Among 14 crystals of four elements, a crystal with a transverse speed of sound of 3.68 km/s, within 0.10 km/s, was sought by calculating the transverse speed of sound of one candidate after another with PBEsol in the unnamed plane-wave code.

For each candidate, the volume per atom had already been calculated. These values are as follows.

| candidate | structure | volume per atom (Å³) |
|---|---|---|
| Sc3GaInN5 | Imm2 | 11.118 |
| Zn2GaNO2 | Cmc2_1 | 11.676 |
| NiPdSiGe | Pmc2_1 | 13.796 |
| TiVSi2Ge2 | F222 | 13.941 |
| CaMgSn2O6 | R3 | 12.260 |
| GaIn3As2P2 | P-4m2 | 25.331 |
| SrAgBiSe3 | P2_1/m | 26.470 |
| FeCu3Se2S2 | Cmm2 | 19.067 |
| MnH4Cl2O2 | C2/m | 12.836 |
| AlGa2In2P5 | R3m | 22.235 |
| Sc3AlGaN5 | Cm | 10.298 |
| Al4SbAsP2 | Cm | 22.983 |
| Zn4Si3GeO12 | R3 | 8.694 |
| Al3GaIn2P6 | P31m | 21.906 |

Earlier results for crystals of four elements show that those with a larger volume per atom mostly have a lower transverse speed of sound, and this trend guided the choice. For Sc3AlGaN5, the first crystal calculated, the transverse speed of sound is 5.35 km/s. Too high a value calls for a larger volume per atom, so FeCu3Se2S2, with 19.067 Å³, follows and gives 1.99 km/s. A linear estimate from the two latest results places the target near a volume per atom of 14.656 Å³. The nearest remaining crystal is TiVSi2Ge2 (13.941 Å³), which yields 4.42 km/s. The search ended without a match. Taken together, the results and the rule that guided the search place the sought crystal at a volume per atom between 13.941 Å³ and 19.067 Å³, yet none of the remaining candidates falls within that interval. The closest value obtained was that of TiVSi2Ge2, at 4.42 km/s.